Which of 10 crystals that contain titanium has a formation energy of −0.5766 eV/atom, within 0.0200 eV/atom? We calculate the formation energy with PET-OMat-S in UPET 0.3.1, one candidate at a time. The starting point is the mean nearest-neighbour distance of each candidate, which earlier calculations supply as follows.

| candidate | structure | mean nearest-neighbour distance (Å) |
|---|---|---|
| TiAl4Co6Mo | I4/mmm | 2.4838 |
| TiVSi4 | Amm2 | 2.4792 |
| HfTiV2N4 | Pmm2 | 2.0885 |
| HfTi2TaSi4 | Pmm2 | 2.6052 |
| TiTa2Co9 | Cmmm | 2.5358 |
| HfTi3Al2C2 | P3m1 | 2.3321 |
| TiPt2SnS8 | C2/m | 2.4292 |
| Ti2MnIr | P4/mmm | 2.6060 |
| HfTi3Si2Ge2 | Pmmm | 2.6377 |
| TiAl | R-3m | 2.8613 |

For crystals that contain titanium, previous results indicate that mean nearest-neighbour distance and formation energy mostly rise together, so that a larger mean nearest-neighbour distance points to a higher formation energy. This serves as a guide in the search.

For TiAl4Co6Mo, our first candidate, the calculation yields −0.4469 eV/atom.

We are above the target and move to TiPt2SnS8, whose mean nearest-neighbour distance of 2.4292 Å is smaller. This gives −0.5654 eV/atom.

Here the result agrees with the target of −0.5766 eV/atom, which identifies this crystal as the one sought.